### A screen of films with (001) faces by net spin moment per atom

This page records a search among 10 films with (001) faces for a net spin moment per atom of 0.864 μB (tolerance 0.030 μB). Each candidate was calculated individually with r2SCAN as implemented in the unnamed code. Structural relaxation was carried out beforehand with PBEsol, and the resulting structures were used without further change.

Values of the density of states near the Fermi level from earlier calculations are available for all candidates and are shown in the table.

| candidate | crystal structure | film | DOS within 0.2 eV of the Fermi level (states/eV per atom) |
|---|---|---|---|
| CoCu3(001) | Cmcm | 5.3 Å | 0.5 |
| SrCaVO4(001) | – | 13 Å, Ca at the surface | 0.4 |
| Ni4Cu2Pt3(001) | – | 12 Å, Cu at the surface | 1.0 |
| CoPtRh2(001) | – | 8 Å, Pt at the surface | 1.0 |
| TiCr2S4(001) | C2/m | 15.8 Å | 0.6 |
| MnReGe2(001) | P2_1 | 9.6 Å | 0.5 |
| Ti3O5(001) | Cmcm | 14.9 Å | 0.3 |
| Fe3Cu(001) | – | 14 Å, Cu at the surface | 0.7 |
| FeMoSi2(001) | P2_1 | 9.4 Å | 0.6 |
| AlCo2Cu(001) | C2/c | 8.3 Å | 0.6 |

Earlier results for films with (001) faces show that those with a higher density of states near the Fermi level mostly have a larger net spin moment per atom. This tendency guides the choice of the next candidate. Starting with SrCaVO4(001), the result is 0.140 μB. The next candidate is Fe3Cu(001), selected for its higher density of states near the Fermi level of 0.7 states/eV per atom, since the previous value was too low. Its result is 1.979 μB. The next candidate is MnReGe2(001), selected for its lower density of states near the Fermi level of 0.5 states/eV per atom, since the previous value was too high. Its result is 0.567 μB. As the result falls short of the target, the search moves to a higher density of states near the Fermi level. The next candidate, TiCr2S4(001) (0.6 states/eV per atom), yields 0.878 μB. This crystal meets the target within the tolerance and is the one sought.